Search over share of Hg replaced by Ag for the target density of Li3Hg (Fm-3m)

This search looks for the share of Hg replaced by Ag at which the density of Li3Hg (Fm-3m) comes to 3.807 g/cm³, within 0.100 g/cm³, using PW91 in SIESTA. For this question, the workflow performs runs at 0, 25, 50, 75 and 100 % and at no intermediate setting.

We start at 0 % and obtain 5.517 g/cm³. The first run uses a setting at the end of the available range and gives a value that is too high. Only settings on one side remain, so the next run uses 25 %, which gives 4.959 g/cm³. From a linear estimate on the last two points, the target lies at about 77 %. The run at the nearest setting, 75 %, gives 3.831 g/cm³. This lies within the tolerance of the target, so the search ends here.